Finding a target bulk modulus among crystals of space group Pm-3m that contain selenium

Which of 10 crystals of space group Pm-3m that contain selenium has a bulk modulus of 136.9 GPa, within 4.0 GPa? To find out, the bulk modulus is calculated with PBEsol in Quantum ESPRESSO for one candidate at a time. Earlier calculations provide the mean nearest-neighbour distance of every candidate. These values are collected in the following table.

```
candidate  mean nearest-neighbour distance (Å)
ScPb3Se4                                2.9807
Ca3GeSe4                                2.9046
NbSe                                    2.4944
Sr3GeSe4                                3.0376
Ba4SeO3                                 2.9403
Ba3GeSe4                                3.1942
Sc4SeN3                                 2.3709
Mg3PbSe4                                2.8375
Sr3CaSe4                                3.0615
Ba4Se3S                                 3.2539
```

Earlier results for crystals of space group Pm-3m that contain selenium show that those with a larger mean nearest-neighbour distance mostly have a lower bulk modulus. We use this to guide the choice among the candidates.

The search opens with ScPb3Se4, which gives 58.6 GPa. This is too low, so the next candidate should have a smaller mean nearest-neighbour distance. We take NbSe, with a mean nearest-neighbour distance of 2.4944 Å, and obtain 134.7 GPa. The result agrees with the target within the tolerance, so the search ends with this crystal.